Using PBEsol in VASP, I calculate the mean nearest-neighbour distance of one candidate at a time until one of 11 crystals of space group Immm reaches 2.529 Å, within 0.020 Å.

As a guide, here is the known mean atomic mass of each candidate.

| candidate | mean atomic mass (u) |
|---|---|
| Li3BrCl2 | 28.6 |
| Ta3Mo2C5 | 79.5 |
| ZrSi3O8 | 25.3 |
| ZrV4N5 | 36.5 |
| Cu2Pt | 107.4 |
| ScZr2N3 | 44.9 |
| Zr2NbCN2 | 52.6 |
| Al3CoPtRh | 73.0 |
| MnNi5PtRu | 80.6 |
| Ba2Sn3 | 126.2 |
| Hf2Nb2WN5 | 79.7 |

For crystals of space group Immm, earlier results suggest that the mean nearest-neighbour distance is mostly larger where the mean atomic mass is higher. I let this guide the search.

For Ba2Sn3, the first crystal I calculate, the result is 3.251 Å. The result lies above the target. Next I take Al3CoPtRh, with a lower mean atomic mass of 73.0 u, and obtain 2.518 Å. This is the crystal I was looking for, so the search ends here.